Which of 8 crystals of two elements has a maximum zone-centre phonon frequency without LO shift of 318 cm⁻¹, within 7 cm⁻¹? We compute the maximum zone-centre phonon frequency without LO shift one candidate at a time with r2SCAN in the unnamed plane-wave code. The table lists the mean nearest-neighbour distance of each candidate, taken from earlier calculations.

| candidate | structure | mean nearest-neighbour distance (Å) |
|---|---|---|
| SnP3 | R-3m | 2.34 |
| Cu2Ir | CdI2 type | 2.55 |
| PtRh | P4/nmm | 2.68 |
| Ti2Pd | I4/mmm | 2.73 |
| CoW | CsCl type | 2.60 |
| WO3 | P6/mmm | 1.90 |
| Al3Pt2 | P-3m1 | 2.51 |
| ThHg2 | P6_3/mmc | 2.99 |

Among crystals of two elements, a larger mean nearest-neighbour distance has mostly gone with a lower maximum zone-centre phonon frequency without LO shift in earlier results. The choice follows this.

For ThHg2, the first candidate, the result is 131 cm⁻¹. Too low. Next is Ti2Pd, with the smaller mean nearest-neighbour distance of 2.73 Å, giving 317 cm⁻¹. That matches 318 cm⁻¹ within tolerance, and this crystal is the one looked for, found after two runs.